For Ba2HN (R-3m), the biaxial strain in the (0001) plane is sought at which the strain normal to the plane equals -0.3 % within a tolerance of 0.1 %. The calculations are done with PBEsol in VASP. Runs are possible at -1, -0.5, +0.5 and +1 %, and at no intermediate or other setting.

Starting at +1 %, the calculation gives -0.7 %. With the value too low, the choice of the next setting follows from physics: a crystal that is stretched in a plane usually gets thinner across it. The run at -0.5 % gives 0.4 %. A linear estimate from the last two results places the target at about +0.45 %. The closest setting available, +0.5 %, gives -0.4 %. With -0.4 % at +0.5 %, the target of -0.3 % is met. In total, three runs were needed.